Locating a given density of states near the Fermi level among films that contain tellurium

A search was made among 10 films that contain tellurium for a density of states near the Fermi level of 0.665 states/eV per atom, within 0.010 states/eV per atom, with each candidate calculated in turn using LDA in CP2K. For each candidate, the mean nearest-neighbour distance obtained in earlier calculations is listed in the table that follows.

<table>
<tr><th>candidate</th><th>crystal structure</th><th>film</th><th>mean nearest-neighbour distance (Å)</th></tr>
<tr><td>NiTe2(11-20)</td><td>CdI2 type</td><td>9.6 Å</td><td>2.4670</td></tr>
<tr><td>Ni4Te3Se(10-10)</td><td>–</td><td>14 Å, Se at the surface</td><td>2.5397</td></tr>
<tr><td>Mn3P2Te(100)</td><td>–</td><td>8 Å, Te at the surface</td><td>2.3216</td></tr>
<tr><td>TlNi2TeS(101)</td><td>–</td><td>7 Å, Te at the surface</td><td>2.3469</td></tr>
<tr><td>GeSb2Te4(10-11)</td><td>R-3m</td><td>7.6 Å</td><td>2.8110</td></tr>
<tr><td>CdSnTe2(11-20)</td><td>R-3m</td><td>6.5 Å</td><td>2.8946</td></tr>
<tr><td>ZnNiAs2Te2(100)</td><td>Pmn2_1</td><td>8.7 Å</td><td>2.4181</td></tr>
<tr><td>GeSb2Te2Se2(10-11)</td><td>R-3m</td><td>3.5 Å</td><td>2.7356</td></tr>
<tr><td>Ni4Te3S(10-10)</td><td>–</td><td>14 Å, S at the surface</td><td>2.5136</td></tr>
<tr><td>NiTeSe(11-20)</td><td>P3m1</td><td>7.4 Å</td><td>2.3481</td></tr>
</table>

For films that contain tellurium, previous results indicated that the mean nearest-neighbour distance and the density of states near the Fermi level mostly moved in opposite directions, those with a larger mean nearest-neighbour distance having a lower density of states near the Fermi level. This informed the selection.

TlNi2TeS(101) was calculated first, and its density of states near the Fermi level was found to be 1.017 states/eV per atom.

Being too high, the result led to the choice of GeSb2Te2Se2(10-11), a crystal with a larger mean nearest-neighbour distance of 2.7356 Å, which yielded 0.459 states/eV per atom.

By a linear estimate from the two latest results, the target corresponds to a mean nearest-neighbour distance of about 2.5921 Å. The closest remaining candidate, Ni4Te3Se(10-10) at 2.5397 Å, yielded 0.648 states/eV per atom.

A linear estimate based on the last two results gave a mean nearest-neighbour distance of about 2.5221 Å. The candidate Ni4Te3S(10-10), with 2.5136 Å, was closest and resulted in 0.684 states/eV per atom.

The search, which comprised four runs in total, did not produce the wanted crystal. Its guiding rule and the results obtained up to that point required a mean nearest-neighbour distance from 2.5136 Å to 2.5397 Å, and no remaining candidate met this condition. The nearest result, 0.648 states/eV per atom, belonged to Ni4Te3Se(10-10).